**Finding the biaxial strain in the (0001) plane that gives Sc2GaInN4 (R3m) a chosen in-plane stress**

The aim is to find the biaxial strain in the (0001) plane at which Sc2GaInN4 (R3m) has an in-plane stress of 2.520 GPa, within 0.500 GPa. The runs were made with CHGNet 0.3.0 in the chgnet package. For this question the available settings are -3, -1.5, +1.5 and +3 %. No other values can be computed.

Starting at -1.5 %, the calculation gives -2.845 GPa. It is known that more stretching needs more tensile stress. As the value obtained so far is too low, the search moves to +3 %, and the result there is 4.424 GPa.

The last two results, joined by a straight line, reach the target at about +1.8 %. A run at +1.5 %, the nearest setting, gives 2.379 GPa. The result lies within the tolerance, and the search stops here.